## Matching a set density among crystals of space group Fd-3m

Using SevenNet-0 in SevenNet, candidates from 12 crystals of space group Fd-3m are calculated one after another until one has a density of 5.71 g/cm³, within 0.20 g/cm³.

Each candidate's mean atomic mass is known beforehand, as listed below.

| candidate | mean atomic mass (u) |
|---|---|
| Lu2Ti2O7 | 50.7 |
| Ge3As4 | 73.9 |
| Ta2Sn2O7 | 64.7 |
| Sc2Zr2O7 | 34.9 |
| Y2Ge2O7 | 39.6 |
| CaMgO2 | 24.1 |
| TiO2 | 26.6 |
| WS2 | 82.7 |
| CsOs2O6 | 67.7 |
| GeO2 | 34.9 |
| ScAlN2 | 25.0 |
| Pb2P2O7 | 53.5 |

Earlier results show a pattern for crystals of space group Fd-3m. Those with a higher mean atomic mass mostly also have a higher density, which guides the next pick. For Sc2Zr2O7, the first candidate, the result is 4.65 g/cm³. The result falls short, so the search moves to a higher mean atomic mass: Lu2Ti2O7 (50.7 u) yields 7.32 g/cm³. On a straight line through the last two points, the target lies near a mean atomic mass of 41.2 u. Y2Ge2O7 (39.6 u) is nearest and yields 5.71 g/cm³. That matches the target of 5.71 g/cm³, so this is the crystal sought. The search ends after three runs.